## The biaxial strain in the (10-10) plane needed for a set density of AlCuO2 (P6_3/mmc)

At which biaxial strain in the (10-10) plane does the density of AlCuO2 (P6_3/mmc) reach 4.979 g/cm³, within 0.008 g/cm³? Answered by MACE-MPA-0 calculations in MACE. Settings other than -0.8, 0, +0.8 and +1.6 % cannot be run.

Beginning at 0 %: 4.930 g/cm³. The result so far is too low, and stretching a crystal usually lowers its density. -0.8 % is therefore next and gives 4.984 g/cm³. The target of 4.979 g/cm³ is met within tolerance, so the search stops here.